Among 9 crystals of two elements, a crystal with a density of 4.4 g/cm³, within 0.4 g/cm³, is sought. Each candidate is calculated in turn with PBEsol using GPAW. For every candidate, the mean atomic mass is known in advance, as listed here.

| candidate | mean atomic mass (u) |
|---|---|
| NiCu5 (C2/m) | 62.74 |
| TiO2 (Pbca) | 26.62 |
| AuSb3 (P4/mmm) | 140.56 |
| WMo2 (CdI2 type) | 125.25 |
| BN (WC type) | 12.41 |
| Al2Cu (Cmmm) | 39.17 |
| CuGe2 (I4/mcm) | 69.60 |
| GeO2 (C2) | 34.88 |
| LaPt5 (P6/mmm) | 185.72 |

Among crystals of two elements, those with a higher mean atomic mass have mostly had a higher density in earlier results, and the search uses this as a guide.

1. The calculation for BN, chosen first, gives a density of 3.6 g/cm³.
2. The value lies below the target, so TiO2, whose mean atomic mass is higher at 26.62 u, is calculated next. It gives 4.1 g/cm³.

The result agrees with the target of 4.4 g/cm³ within the tolerance. The search ends with this crystal.